In this example, runs with PBEsol in the unnamed plane-wave code are made at different settings of share of P replaced by Sb until the volume per atom of BP (wurtzite) lies within 0.3 Å³ of 17.7 Å³. Runs can be carried out at 0, 16.7, 66.7, 83.3 and 100 %, and at no other setting.

A first calculation at 66.7 % gives 15.4 Å³. The value is too low. To learn which way it moves, a second run is made at 16.7 %, and the result is 12.4 Å³. Since the last step led away from the target, the next run is at 83.3 %, on the other side. It yields 16.6 Å³. Since the last step did not go far enough, the search proceeds to 100 %, where the result is 17.7 Å³. The target is reached within the tolerance after four runs, and the search ends here.